This section identifies which of 11 crystals that contain tantalum has a basal-plane phonon-limited resistivity at 300 K of 13.5 μΩ cm, within 2.0 μΩ cm. The basal-plane phonon-limited resistivity at 300 K is calculated for one candidate at a time with r2SCAN in the unnamed plane-wave code. Each candidate's Fermi velocity has been determined in earlier calculations. The values are as follows.

```
candidate        mean Fermi velocity (×10⁵ m/s)
Ta2W (I4/mmm)                               5.4
ZrTaN2 (P-6m2)                              4.6
HfTaN2 (P-6m2)                              5.0
TaMo2 (P-3m1)                               7.4
TaSiC2 (P3m1)                               3.4
Ta2RuW (P4/mmm)                             4.3
Ta3In (P4/mmm)                              4.0
TaNbC2 (R-3m)                               7.7
TaAlCoRh (P4mm)                             4.6
TaMoN (R3m)                                 3.7
TiTaC2 (P-4m2)                              5.8
```

Earlier calculations on crystals that contain tantalum indicate that Fermi velocity and basal-plane phonon-limited resistivity at 300 K mostly move in opposite directions: a higher Fermi velocity usually accompanies a lower basal-plane phonon-limited resistivity at 300 K. The candidates are chosen accordingly.

1. For the first candidate, HfTaN2, the calculation gives 41.4 μΩ cm.
2. The value lies above the target. The search therefore moves to TaMo2, with a higher Fermi velocity of 7.4 ×10⁵ m/s, and obtains 5.0 μΩ cm.
3. Since the result is too low, TiTaC2 is chosen next for its lower Fermi velocity (5.8 ×10⁵ m/s). Its calculation yields 14.5 μΩ cm.

This crystal thus meets the target of 13.5 μΩ cm within the tolerance and ends the search after three runs.